The question is at which pressure the volume per atom of Zr3TiO8 (I4/mmm) reaches 10.66 Å³, within 0.01 Å³. Calculations with PBE in the unnamed code answer it. Calculations are available only at 0, 2, 4 and 6 GPa, so the answer must be chosen from these settings.

The search begins at 0 GPa with a value of 10.74 Å³. Because pressure lowers the volume per atom, a value that is too high calls for a move to 2 GPa. That setting gives 10.65 Å³. This meets the target of 10.66 Å³ within the tolerance, and no further runs are needed.